Goal: find the biaxial strain in the (001) plane at which the mean nearest-neighbour distance of Fe2OF3 (Cmcm) reaches 2.0000 Å, within 0.0005 Å. Calculations with PET-OMat-S in UPET 0.3.1 answer this. The settings open to us are limited to -1, -0.5, 0, +0.5 and +1 %.

At 0 % the result is 2.0056 Å. Current result too high, and stretching a crystal usually moves its atoms apart, so the search moves to −0.5 %. Result: 2.0028 Å. By a straight line through the last two points, the target lies at about −1.00 %. The run at −1 %, the closest setting available, gives 2.0001 Å. Close enough to 2.0000 Å, and the search stops here.